We set out to find which of 13 crystals that contain aluminium has a mean nearest-neighbour distance of 2.035 Å, within 0.030 Å, calculating the mean nearest-neighbour distance with r2SCAN in VASP 6.6.1 for one candidate at a time.

We started from the known mean atomic mass of all candidates, given in the table below.

| candidate | structure | mean atomic mass (u) |
|---|---|---|
| Al2InBi3 | P3m1 | 132.6 |
| Hf2Al3C2N3 | Imm2 | 50.4 |
| AlIn3Ag4Se8 | C2 | 89.7 |
| Zr3Al | P6_3/mmc | 75.2 |
| YAl2In2N5 | I-4m2 | 44.3 |
| AlGaIn2S5O | Cm | 50.3 |
| Al2Cu3S6 | R3 | 39.7 |
| Al7Sb2P5 | R3m | 41.9 |
| Al3Ni2Rh | P4/mmm | 50.2 |
| AlBAs2 | P3m1 | 46.9 |
| Zn2AlCuTe4 | I-42m | 91.5 |
| AlSbO3 | cubic perovskite | 39.3 |
| Al2GaIn2P5 | R3m | 50.8 |

Earlier results for crystals that contain aluminium show that those with a higher mean atomic mass mostly also have a larger mean nearest-neighbour distance, and this was used to guide the choice of candidates. We began with Al2InBi3 and obtained a mean nearest-neighbour distance of 2.788 Å. With the value above the target, we moved to Hf2Al3C2N3, whose mean atomic mass of 50.4 u is lower, and found 2.113 Å. From a linear estimate based on the last two results we expected the target near a mean atomic mass of 40.9 u, so we took Al7Sb2P5, the closest remaining candidate at 41.9 u, and obtained 2.406 Å. Against our expectation, Al7Sb2P5 took us further from the target, which shows that the mean atomic mass is not the only factor involved. The search went on nonetheless. Since the value lay above the target, the next candidate was AlSbO3, which has a lower mean atomic mass of 39.3 u, and its calculation returned 2.013 Å. That matches the target of 2.035 Å, and the search was complete.